Which of 11 point defects in crystals that contain nitrogen reaches a change in volume per atom of -0.97 %, within 0.20 %? To answer this, the change in volume per atom is computed with PBEsol in the unnamed plane-wave code for one candidate at a time.

The table below lists the distance to the site's neighbours of each candidate, as known from earlier calculations.

```json
[
  {"candidate": "YZrN2", "crystal structure": "R-3m", "defect": "Hf-doped, cell of 28 atoms", "mean distance to neighbours (Å)": 2.258},
  {"candidate": "WN", "crystal structure": "WC type", "defect": "12.5% B", "mean distance to neighbours (Å)": 2.195},
  {"candidate": "Cu3N", "crystal structure": "ReO3 type", "defect": "S-doped, cell of 32 atoms", "mean distance to neighbours (Å)": 2.368},
  {"candidate": "Ti2N", "crystal structure": "I4_1/amd", "defect": "S-doped, cell of 30 atoms", "mean distance to neighbours (Å)": 2.232},
  {"candidate": "Ti2CN", "crystal structure": "R-3m", "defect": "S-doped, cell of 28 atoms", "mean distance to neighbours (Å)": 2.309},
  {"candidate": "InAlN2", "crystal structure": "Cm", "defect": "P-doped, cell of 32 atoms", "mean distance to neighbours (Å)": 2.319},
  {"candidate": "Al5In3N8", "crystal structure": "Pm", "defect": "Ti-doped, cell of 32 atoms", "mean distance to neighbours (Å)": 1.962},
  {"candidate": "AlGaPN", "crystal structure": "R3m", "defect": "25% Mg", "mean distance to neighbours (Å)": 1.963},
  {"candidate": "GaN", "crystal structure": "wurtzite", "defect": "Te-doped, cell of 36 atoms", "mean distance to neighbours (Å)": 2.246},
  {"candidate": "ScInN2", "crystal structure": "Pmn2_1", "defect": "S-doped, cell of 32 atoms", "mean distance to neighbours (Å)": 2.476},
  {"candidate": "YScInN3", "crystal structure": "P3m1", "defect": "Ba-doped, cell of 36 atoms", "mean distance to neighbours (Å)": 2.564}
]
```

For point defects in crystals that contain nitrogen, a larger distance to the site's neighbours has mostly been found together with a larger change in volume per atom in earlier results. The search uses this to decide which candidate to calculate next. The first candidate is Te-doped GaN, whose change in volume per atom comes out as 3.25 %. With the last result too high, AlGaPN with 25% Mg is chosen next for its smaller distance to the site's neighbours of 1.963 Å. Its calculation gives -0.49 %. Since the result lies above the target, a crystal with a smaller distance to the site's neighbours is taken next: Ti-doped Al5In3N8, at 1.962 Å, which gives -1.09 %. With this value the crystal meets the requirement, and no further candidates need to be calculated.